### Among crystals of space group Amm2: which crystal has the Debye temperature we need

Here we search 12 crystals of space group Amm2 for a Debye temperature of 560.6 K. The tolerance is 10.0 K. We calculate one candidate after the other with rigid-ion Morse in LAMMPS. From earlier calculations, each candidate has a known volume per atom. The table collects them.

| candidate | volume per atom (Å³) |
|---|---|
| BaSrZn2O4 | 14.726 |
| BaCaZr2O6 | 14.444 |
| MgTiGeO5 | 11.194 |
| BaSiO3 | 13.360 |
| ZnSiO3 | 12.661 |
| Li8SiGeO8 | 9.520 |
| Sr2ZrSnO6 | 13.954 |
| ZrTiAl4O10 | 10.689 |
| Li8TiGeO8 | 9.970 |
| BaCaSn2O6 | 13.502 |
| MgZnSn4O10 | 12.933 |
| Ba3SrSn2O8 | 16.049 |

Earlier results for crystals of space group Amm2 link the two properties the opposite way: a larger volume per atom mostly comes with a lower Debye temperature. This holds for crystals of space group Amm2, and we use it to guide the choice.

Our first calculation is for BaCaSn2O6. It gives 514.8 K. The result is too low. We move to a smaller volume per atom and take ZnSiO3 (12.661 Å³). It gives 551.3 K. So the search ends here, after two runs. This is the crystal we wanted.